For ZrHfO4 (P2_1), the biaxial strain in the (010) plane giving a volume per atom of 11.942 Å³ (within 0.060 Å³) is determined by MACE-MPA-0 calculations in MACE 0.3.16. Only the settings -1.5, 0, +1.5 and +3 % are accessible to the calculations.

We start at 0 % and obtain 11.545 Å³. The value so far is too low. Since stretching a crystal usually gives it more volume, the next setting is +3 %, which gives 12.104 Å³. A straight line through the last two runs reaches the target at about +2.1 %. The nearest available setting, +1.5 %, gives 11.805 Å³. The target of 11.942 Å³ lies between the results for +1.5 % and +3 %, which are neighbouring settings, yet neither result is within tolerance. The search ends without a match. The nearest result, 11.805 Å³, comes from +1.5 %. Linear interpolation places the target at about +2.2 %.